**Which pressure brings the mean nearest-neighbour distance of HfPd5 (F-43m) to its target value**

Our aim was to locate the pressure at which HfPd5 (F-43m) has a mean nearest-neighbour distance of 2.7284 Å, allowing a deviation of 0.0020 Å, and we did this through a series of PBE calculations in VASP 6.6.1. The set of settings we were able to run comprises 0, 2.5, 5 and 10 GPa and nothing else.

Our starting point was 0 GPa, where the calculation gave 2.7403 Å. The value obtained so far was too high, and since pressure usually brings the atoms closer together, the search moved to 2.5 GPa, which gave 2.7272 Å. Since this is within the tolerance, the search was complete.